### KNaAl2Ge2 (P4mm): setting the density by pressure

Using UPET 0.3.1 with PET-OMAD-S, we look for the pressure at which the density of KNaAl2Ge2 (P4mm) comes to 3.48 g/cm³, to within 0.03 g/cm³. At settings other than 0, 2, 4, 6 and 8 GPa, no runs can be done.

First run: 0 GPa, giving 3.08 g/cm³.

Next is 4 GPa, chosen because pressure raises the density and the value so far is too low. It gives 3.46 g/cm³.

The target of 3.48 g/cm³ is met within the tolerance, and the search is complete after two runs.